Screening films that contain silicon by work function

Calculations with r2SCAN in the unnamed plane-wave code search 12 films that contain silicon for a work function of 4.45 eV, within 0.06 eV, one candidate at a time. The following table reports the mean nearest-neighbour distance of each candidate as known from earlier calculations.

| candidate | crystal structure | film | mean nearest-neighbour distance (Å) |
|---|---|---|---|
| Co2PdSi6(10-10) | P-3m1 | 6.5 Å | 2.28 |
| CoNiSi4(11-20) | – | 9 Å, Co at the surface | 2.29 |
| BaSi2(11-20) | CdI2 type | 8.2 Å | 2.76 |
| BaPdSiGe2(100) | I4mm | 9.0 Å | 2.68 |
| W2MoSi5Ge(010) | Cm | 6.8 Å | 2.54 |
| NiPt3Si4(010) | P2_1/m | 3.5 Å | 2.29 |
| MoSiC2(11-20) | P3m1 | 6.2 Å | 1.87 |
| NiRuSiSn(100) | Pmn2_1 | 5.5 Å | 2.34 |
| Co2PtSi6(001) | Immm | 5.8 Å | 2.27 |
| WMo3Si2Ge2(100) | – | 10 Å, W at the surface | 2.50 |
| Pt2SiGe(100) | Pmma | 9.9 Å | 2.44 |
| NiSi(001) | Pmmn | 14.0 Å | 2.32 |

Earlier results indicate that, within films that contain silicon, the work function is mostly smaller where the mean nearest-neighbour distance is larger. This trend guides the selection. The first candidate is BaPdSiGe2(100), and its work function is 3.62 eV. That is too low, so the next candidate has a smaller mean nearest-neighbour distance: NiRuSiSn(100), at 2.34 Å. It gives 4.46 eV. This meets the target of 4.45 eV, so this crystal is the one sought.